Matching a target density within a set of crystals of three elements

This section searches 12 crystals of three elements for a density of 3.75 g/cm³ within 0.20 g/cm³. Each candidate is calculated in turn with r2SCAN in VASP 6.6.1.

We start from the known mean atomic mass of the candidates, listed below.

\begin{tabular}{lrr}
\hline
candidate & structure & mean atomic mass (u) \\
\hline
Si8Ge3C5 & Pm & 31 \\
ZrNbAu2 & Amm2 & 145 \\
Cs2PdC2 & P-3m1 & 79 \\
Ge3C2S2 & P3 & 44 \\
VInO3 & R3c & 43 \\
Sn3Se2S & Immm & 91 \\
TiNbAl2 & P4/mmm & 49 \\
W2Ge3C5 & I-4m2 & 65 \\
Ti2Al5Ni & P2 & 36 \\
WGeC2 & R3m & 70 \\
Ba2PI & R-3m & 108 \\
AgGaS2 & I4/mcm & 60 \\
\hline
\end{tabular}

The choice follows a trend from earlier results for crystals of three elements: where the mean atomic mass is higher, the density is mostly higher as well.

The first candidate is AgGaS2, and its density comes out as 4.99 g/cm³.

Since the result is too high, the next candidate has a lower mean atomic mass. We choose Ge3C2S2 (44 u) and obtain 3.72 g/cm³.

This crystal meets the target of 3.75 g/cm³, and the search stops.